# How the strain along [001] under uniaxial stress sets the volume per atom of SnAs (rock salt)

The task: find the strain along [001] under uniaxial stress at which SnAs (rock salt) has a volume per atom of 23.11 Å³, give or take 0.03 Å³. Calculations with PBEsol, run in the unnamed plane-wave code, will answer it. You cannot pick any value you like here. Runs are possible at -1, 0, +1 and +2 %, and at no other settings.

As a first run, we take +1 %. This gives 23.46 Å³. So far the value is too high. Since stretching a crystal usually gives it more volume, the next setting should lie on the side this points to, so we try -1 %. It gives 23.12 Å³. Since this lies within the tolerance, no further runs are needed.